This search looks for the share of Pb replaced by Sn at which the lattice parameter a of LaPb3 (Cu3Au type) comes to 4.832 Å, to within 0.007 Å. LDA calculations, run in Quantum ESPRESSO 7.5. The grid of settings is fixed at 0, 33.3, 66.7 and 100 %, so every run has to use one of these.

First run at 100 % gives 4.691 Å. Run one sat at the edge of the available settings and came out too low. With one side left to search, 66.7 % is next. Result: 4.739 Å.

A straight line through the last two runs reaches the target near 2 %. Nearest available setting 0 % gives 4.828 Å. The target is met within tolerance after three runs. No further runs.

Runs so far, in the order they were carried out:

| share replaced (%) | a (Å) |
|---|---|
| 100 | 4.691 |
| 66.7 | 4.739 |
| 0 | 4.828 |